The aim is the biaxial strain in its plane at which the minimum direct gap of Bi5SbTe8Se (single layer) comes to 1.07 eV, within 0.02 eV. The runs use r2SCAN in GPAW. No setting other than -2, -1, 0, +1 and +2 % can be run.

Starting at 0 %, the value is 1.27 eV. One run cannot show the direction for a value above the target. A run at -2 % is added and gives 1.37 eV. The change went the wrong way, so the next run is at +1 %, on the opposite side, yielding 1.17 eV. By a linear estimate the target lies at about +2.5 %. The run at +2 %, the nearest setting, gives 1.06 eV. The value falls within the tolerance, and no further runs are needed.